### Finding a target mean nearest-neighbour distance among crystals that contain copper

Among 13 crystals that contain copper, we look for a mean nearest-neighbour distance of 2.5704 Å, within 0.0300 Å. Calculations with SevenNet-0 in SevenNet test the candidates one after another. For every candidate, the mean atomic mass is known in advance:

| candidate | structure | mean atomic mass (u) |
|---|---|---|
| Ni4CuSn5 | P4/m | 89 |
| Co2CuSn | Heusler | 75 |
| RbInCuN2 | P-4m2 | 58 |
| ScCuSn2O6 | Amm2 | 44 |
| CuPt | WC type | 129 |
| Ti3Cu2 | I4/mmm | 54 |
| Zn2AlCuTe4 | Aem2 | 91 |
| Cu2HgGeTe4 | I-42m | 114 |
| Cu2GeS3 | Cc | 49 |
| Cu2AgSn | P2_1/m | 88 |
| Ba2YCu3O7 | Pmmm | 51 |
| SrGdCu10 | P6/mmm | 73 |
| TlCuO2 | P6_3/mmc | 75 |

Earlier results for crystals that contain copper show a trend. Those with a higher mean atomic mass mostly have a larger mean nearest-neighbour distance. This guides the choice.

We start with Ba2YCu3O7. The result is 2.0986 Å.

Below target, so the search turns to a higher mean atomic mass. Zn2AlCuTe4 has 91 u and gives 2.6049 Å.

By a straight line through the last two points, the target needs a mean atomic mass near 88 u. Cu2AgSn is closest, at 88 u, and gives 2.6811 Å.

The result for Cu2AgSn moved away from the target. The rule of thumb failed here. Mean atomic mass is not all that counts. The search goes on. With the value too high, the next choice is Co2CuSn, whose mean atomic mass of 75 u is lower. The calculation gives 2.5749 Å.

The result matches 2.5704 Å within the tolerance. The search among the crystals stops here.